### Search over thickness of a film with (110) faces for a target band gap of LiF (rock salt)

For LiF (rock salt), the thickness of a film with (110) faces is varied until the band gap comes to 7.66 eV, within 0.02 eV. The calculations use HSE06@PBE in GPAW. All calculations start from structures previously relaxed with r2SCAN. Calculations are limited to 4.3, 7.2, 10.1 and 12.9 Å.

A first calculation at 10.1 Å yields 8.04 eV. Too high. To find the direction, a second run follows at 12.9 Å, giving 8.05 eV. Wrong direction. The next run, at 4.3 Å, lies on the opposite side and yields 7.65 eV. This is within the tolerance, and the search ends after three runs.